### Finding the share of Cd replaced by Hg that gives Mg2Cd3Te5 (I-4m2) a chosen volume per atom

The task is to find the share of Cd replaced by Hg at which Mg2Cd3Te5 (I-4m2) has a volume per atom of 34.56 Å³, within 0.01 Å³, using PET-MAD-S 1.6 in UPET 0.3.1. The choice is limited to 0, 16.7, 66.7, 83.3 and 100 %, since runs are possible only there.

The first run, at 83.3 %, gives 34.73 Å³. Too high, but a single run gives no direction. A second run at 16.7 % gives 34.59 Å³. The last two runs, joined by a straight line, point to about 2 %. At 0 %, the nearest available setting, the value is 34.56 Å³. The result is within the tolerance, and no further run is needed.

For reference, the runs are listed below in the order they were made.

| share replaced (%) | volume per atom (Å³) |
|---|---|
| 83.3 | 34.73 |
| 16.7 | 34.59 |
| 0 | 34.56 |